Matching a target volume per atom within crystals of space group Pmmn

Among 13 crystals of space group Pmmn, the aim is to find one whose volume per atom is 16.5 Å³, within 0.5 Å³. Each candidate is calculated in turn with r2SCAN using VASP 6.6.1. The table below gives the mean atomic mass of every candidate, which is known in advance.

```
candidate  mean atomic mass (u)
Hf2SiC                    99.27
ScTaInAs                 103.91
Ti3AlCu2                  49.61
SiGe2SnO8                 35.00
Rb3AuGe4                  92.99
OsB2                      70.62
ZrGeO4                    37.98
Nb2O5                     37.97
TiTaSiGe                  82.38
ZrNbN2                    53.04
MgPbS2                    73.91
MgSnO2                    43.75
Cu3Sn                     77.34
```

The choice is guided by a trend seen in earlier results for crystals of space group Pmmn: those with a higher mean atomic mass mostly show a larger volume per atom.

The calculation for ZrNbN2, the first candidate, gives 11.3 Å³. The result is below the target. The next candidate, Cu3Sn, has a higher mean atomic mass of 77.34 u and gives 14.1 Å³. By a linear estimate from the last two results, the target lies near a mean atomic mass of 98.17 u. The closest remaining candidate is Hf2SiC (99.27 u), which gives 15.6 Å³. A straight line through the last two results puts the target at a mean atomic mass of about 112.43 u. Among the crystals left, ScTaInAs comes nearest, at 103.91 u, and gives 21.0 Å³. The search ended without a match. Judging by the results so far and the rule that guided the search, the wanted crystal should have a mean atomic mass between 99.27 u and 103.91 u, but none of the untried candidates falls in that range. The closest result was that of Hf2SiC, at 15.6 Å³.